Using UPET with PET-MAD-S 1.6+D3(BJ), the shear modulus is calculated for one candidate at a time, to find which of 10 crystals that contain zinc has a value of 35.00 GPa, within 0.90 GPa. The mean nearest-neighbour distance of each candidate is already known from earlier calculations and is listed in the table below.

| candidate | structure | mean nearest-neighbour distance (Å) |
|---|---|---|
| ZnS | P6_222 | 2.36 |
| ZnCd3Te2S2 | Cmm2 | 2.51 |
| MgZnAsI | P3m1 | 2.54 |
| Zn2Cd4Te3S3 | C2 | 2.51 |
| Zn2Cd2SeS3 | Pmm2 | 2.42 |
| Zn5Hg2Te6Se | Imm2 | 2.61 |
| Zn5Te3Se2 | R3m | 2.52 |
| ZnS | zinc blende | 2.32 |
| ZnCd2Te3 | Cm | 2.71 |
| Zn3BeS4 | P3m1 | 2.23 |

For crystals that contain zinc, previous calculations suggest that a larger mean nearest-neighbour distance usually goes together with a smaller value of the shear modulus. The search made use of this trend.

The first calculation is for Zn2Cd2SeS3 and gives 22.05 GPa. The value is too low. The next choice is therefore ZnS (zinc blende), which has a smaller mean nearest-neighbour distance of 2.32 Å, and its result is 34.41 GPa. This result is close enough to the target of 35.00 GPa, so the search ends with this crystal after two runs.